Which of the crystals of space group I-4 has the wanted band gap

Which of 13 crystals of space group I-4 has a band gap of 3.34 eV, to within 0.20 eV? The band gap is calculated with LDA in GPAW, one candidate at a time. From earlier calculations, the candidates have the following values of volume per atom.

```json
[
  {"candidate": "AgAuHgSiTe4", "volume per atom (Å³)": 29.4},
  {"candidate": "AlCuHg2Se4", "volume per atom (Å³)": 24.0},
  {"candidate": "MgCdSn2P4", "volume per atom (Å³)": 24.2},
  {"candidate": "SiO2", "volume per atom (Å³)": 15.7},
  {"candidate": "BaMo2PbO8", "volume per atom (Å³)": 14.8},
  {"candidate": "NaSrLiGeS4", "volume per atom (Å³)": 20.9},
  {"candidate": "LiAlGeO4", "volume per atom (Å³)": 11.9},
  {"candidate": "ZnAl2Se4", "volume per atom (Å³)": 22.7},
  {"candidate": "SnSiO4", "volume per atom (Å³)": 17.1},
  {"candidate": "In2CdSe4", "volume per atom (Å³)": 26.8},
  {"candidate": "Al2GaInN4", "volume per atom (Å³)": 11.6},
  {"candidate": "MgZnGaAgS4", "volume per atom (Å³)": 20.3},
  {"candidate": "Mg2SiSnAs4", "volume per atom (Å³)": 24.7}
]
```

Earlier results suggest a rule for crystals of space group I-4. Those with a larger volume per atom mostly show a smaller band gap, and the next candidate is picked accordingly.

First candidate: MgCdSn2P4. It gives 0.89 eV. That is too low, so next comes a crystal with a smaller volume per atom: SiO2, at 15.7 Å³. It gives 5.68 eV. Linear estimate from the last two results: a volume per atom of about 19.9 Å³. The closest remaining candidate is MgZnGaAgS4, at 20.3 Å³. It gives 1.77 eV. On a linear estimate the target needs a volume per atom of about 18.5 Å³. Among the remaining candidates, SnSiO4 is closest at 17.1 Å³. Its result is 3.34 eV. This is the crystal in question, and the search ends.